### Searching crystals of two elements for a chosen maximum zone-centre phonon frequency without LO shift

This part looks for a crystal among 11 crystals of two elements whose maximum zone-centre phonon frequency without LO shift is 117.00 cm⁻¹, with a tolerance of 20.00 cm⁻¹. Candidates are calculated one after the other with PBE, using GPAW.

From previous calculations, the mean nearest-neighbour distance is known for all of the candidates. These values are collected in the table.

| candidate | mean nearest-neighbour distance (Å) |
|---|---|
| Ag2Bi (P6/mmm) | 2.978 |
| CuCl (wurtzite) | 2.341 |
| MgZn2 (cubic Laves) | 2.754 |
| Ge3C (P-4m2) | 2.191 |
| BeF2 (P3_121) | 1.574 |
| Si7Ge3 (R3m) | 2.390 |
| MoP (I4_1md) | 2.461 |
| SiGe3 (P6_3mc) | 2.441 |
| GeTe (R3m) | 2.847 |
| In2Te3 (Imm2) | 2.799 |
| TiTa (Cmmm) | 2.843 |

Earlier results for crystals of two elements show that those with a larger mean nearest-neighbour distance mostly have a lower value of the maximum zone-centre phonon frequency without LO shift. This was used to guide the choice of candidates. The first calculation is for Ge3C and gives 536.82 cm⁻¹. This is too high, so the next candidate has a larger mean nearest-neighbour distance: Ag2Bi, with 2.978 Å. It gives 120.00 cm⁻¹. This matches the target of 117.00 cm⁻¹ within the tolerance, so the search among the crystals ends here.